For Ta5NbRu6 (C2/m), the question is at which pressure the lattice parameter c reaches 8.0007 Å, within 0.0030 Å. Calculations with r2SCAN in VASP 6.6.1 answer it one run at a time. It helps to keep in mind that the calculations cover just 0, 2, 4 and 6 GPa, and nothing beyond these settings.

We begin at 4 GPa, which gives 8.0194 Å. With the current result too high, physics offers a clear hint: pressure usually shortens the lattice parameters. Following that hint, the search moves to 6 GPa, which gives 7.9987 Å. With this, the target of 8.0007 Å is met within the tolerance, and no further runs are needed.